Search for the pressure that brings the volume per atom of KLaHf2O6 (P4/mmm) to 13.677 Å³, within 0.020 Å³, using MACE-MPA-0+D3(BJ) calculations in MACE. Possible settings for the runs: 0, 1.5, 3 and 6 GPa only.

The first calculation, at 0 GPa, comes out at 13.800 Å³. As the value is too high and pressure lowers the volume per atom, the search moves to 3 GPa. This gives 13.577 Å³. A straight line through the last two runs reaches the target at about 1.7 GPa. Nearest available setting is 1.5 GPa, which gives 13.687 Å³. This is close enough to 13.677 Å³, so the search ends here, after three runs.